Sought among 12 crystals that contain sulfur: a minimum direct gap of 1.035 eV, within 0.200 eV. Candidates are calculated one at a time with mTASK in VASP 6.6.1. Before these calculations, all structures were relaxed with r2SCAN. The candidates with their known mean atomic mass:

| candidate | structure | mean atomic mass (u) |
|---|---|---|
| MgSO4 | Cmcm | 20.06 |
| Zn3BeS4 | P-43m | 41.67 |
| Cu2HgGeS4 | I-42m | 66.07 |
| Ga2SeS2 | Imm2 | 56.51 |
| TlAgS | Pnma | 114.77 |
| HfZnCu2S4 | I-42m | 62.40 |
| Zn3TeSeS | Imm2 | 72.46 |
| LiTa2AgS6 | R3 | 66.91 |
| Zn3CdS4 | P-43m | 54.60 |
| Mg3Hg2S5 | I-4m2 | 63.44 |
| Cd3TeSeS | Imm2 | 95.98 |
| MgZnS2 | R3m | 38.45 |

In earlier results for crystals that contain sulfur, mean atomic masses and minimum direct gaps mostly move in opposite directions: a higher mean atomic mass usually means a smaller minimum direct gap. This guides the choice.

Starting with HfZnCu2S4: minimum direct gap 1.888 eV.

Above the target, so a higher mean atomic mass is tried next. Zn3TeSeS, at 72.46 u, gives 2.679 eV.

For Zn3TeSeS the value went the wrong way, so mean atomic mass is not the only factor. Continuing. Since the last value exceeds the target, a candidate with a higher mean atomic mass is chosen. Cd3TeSeS (95.98 u) gives 2.040 eV.

The result is too high, which points to a higher mean atomic mass. The next candidate is therefore TlAgS, with a mean atomic mass of 114.77 u, and it gives 1.070 eV.

Close enough to 1.035 eV, so this is the crystal sought.